Films that contain lead: search for a prescribed ionisation energy

Calculations with r2SCAN in VASP are carried out on 12 films that contain lead, one at a time, to find one with an ionisation energy of 5.07 eV, within 0.06 eV. The atomic positions and cell parameters were fixed at the result of a preceding relaxation with PBEsol. The band gap of each candidate is known from earlier calculations and is listed below.

| candidate | crystal structure | film | band gap (eV) |
|---|---|---|---|
| PbF2(010) | Pnma | 5.8 Å | 4.9 |
| Pb5TeSe4(110) | C2/m | 8.2 Å | 1.2 |
| SnPb2TeSe2(100) | Imm2 | 8.7 Å | 0.8 |
| ZnPbS2(010) | Cm | 3.7 Å | 2.9 |
| SnPbSe2(11-20) | R-3m | 8.5 Å | 1.0 |
| CdPb3Te4(100) | C2/m | 21.9 Å | 0.8 |
| Sn2PbSe3(11-20) | P-3m1 | 4.2 Å | 1.5 |
| CsPbI3(010) | Pnma | 9.5 Å | 3.1 |
| Pb3TeSeS(110) | I4mm | 9.3 Å | 0.9 |
| PbHCl(11-20) | P6_3/mmc | 3.9 Å | 1.6 |
| CdPbSe2(100) | Pmn2_1 | 6.1 Å | 1.0 |
| Pb2TeSe(11-20) | R-3m | 8.9 Å | 1.2 |

In earlier results for films that contain lead, those with a larger band gap have mostly shown a higher ionisation energy. The search makes use of this relation when selecting candidates.

1. ZnPbS2(010) is taken as the first candidate. The calculated ionisation energy is 5.73 eV.
2. The value lies above the target. The search therefore moves to PbHCl(11-20), whose band gap of 1.6 eV is smaller, and obtains 5.10 eV.

This crystal meets the criterion, and no further candidates need to be examined.